Screening crystals that contain germanium for a given band gap

Calculations with rev-vdW-DF2 in Quantum ESPRESSO search 11 crystals that contain germanium for a band gap of 0.378 eV, within 0.030 eV. One candidate is calculated at a time. Earlier calculations give the formation energy of each candidate. The table below lists them.

<table>
<tr><th>candidate</th><th>formation energy (eV/atom)</th></tr>
<tr><td>Ge2SnTeSe2 (P3m1)</td><td>-0.265</td></tr>
<tr><td>Ge4Se3S (P-1)</td><td>-0.287</td></tr>
<tr><td>MoGeSnC (R3m)</td><td>0.546</td></tr>
<tr><td>Ge3SnAsS2Cl (Pm)</td><td>-0.306</td></tr>
<tr><td>Si7GeC6 (R3m)</td><td>-0.108</td></tr>
<tr><td>Ge2NF (Pmn2_1)</td><td>-0.689</td></tr>
<tr><td>SiGeSb2 (R3m)</td><td>0.258</td></tr>
<tr><td>Ge2SeS (P4/mmm)</td><td>-0.289</td></tr>
<tr><td>GeSb2Se4 (I-4m2)</td><td>-0.157</td></tr>
<tr><td>BaGeI2F2 (R-3m)</td><td>-1.748</td></tr>
<tr><td>Ge5Sn3Se4S4 (Pm)</td><td>-0.393</td></tr>
</table>

Earlier results for crystals that contain germanium suggest a rule. A higher formation energy mostly comes with a smaller band gap. Candidates were chosen with this in mind.

1. The search starts with Ge5Sn3Se4S4. The result is 0.768 eV.
2. The result is above the target. So the next candidate has a higher formation energy: Si7GeC6, at -0.108 eV/atom. It gives 0.000 eV.
3. A straight line through the last two results puts the target at a formation energy of about -0.248 eV/atom. Of the remaining candidates, Ge2SnTeSe2 comes nearest, with -0.265 eV/atom. It gives 0.391 eV.

The crystal meets the condition. The search took three runs.